Screening of crystals that contain antimony for volume per atom

Which of 13 crystals that contain antimony has a volume per atom of 21.510 Å³, within 0.500 Å³? The volume per atom is calculated for one candidate at a time with PET-OMAD-S in UPET. Known values of mean atomic mass for the candidates are as follows.

```
candidate       structure  mean atomic mass (u)
GaIn4B3Sb8           P3m1                  96.0
Al3GaSb2As2          Cmm2                  68.0
CoSbO3               P4mm                  45.7
Ga5SbP4             I-4m2                  59.4
Al4Sb3As              R3m                  68.5
Al5In3Sb4As2P2         Cm                  73.6
GeSb            rock salt                  97.2
Mg4GaSb              R-3m                  48.1
B3SbAs2             I-4m2                  50.7
Al6Ga4InBSb12          Cm                  84.5
In3B4Sb4As3           R3m                  78.5
Ga3Sb2As             Imm2                  87.9
GaIn4Sb5            I-4m2                 113.8
```

In earlier results for crystals that contain antimony, those with a higher mean atomic mass mostly showed a larger volume per atom. Candidates are chosen with this in mind. Calculation begins with CoSbO3, whose volume per atom is 10.912 Å³. Too low, so the search turns to a higher mean atomic mass, choosing Ga3Sb2As (87.9 u), which gives 26.453 Å³. From the last two results, a linear estimate gives a mean atomic mass of about 74.5 u. The closest candidate left is Al5In3Sb4As2P2 (73.6 u), which gives 26.923 Å³. Against the rule of thumb, Al5In3Sb4As2P2 lies further from the target, a sign that mean atomic mass is not all that counts. To lower the result, B3SbAs2, with a lower mean atomic mass of 50.7 u, is calculated next: 14.952 Å³. A straight line through the last two results puts the target at a mean atomic mass of about 63.2 u. Of those left, Ga5SbP4 comes nearest (59.4 u) and gives 21.585 Å³. The search ends here, as this crystal fulfils the requirement.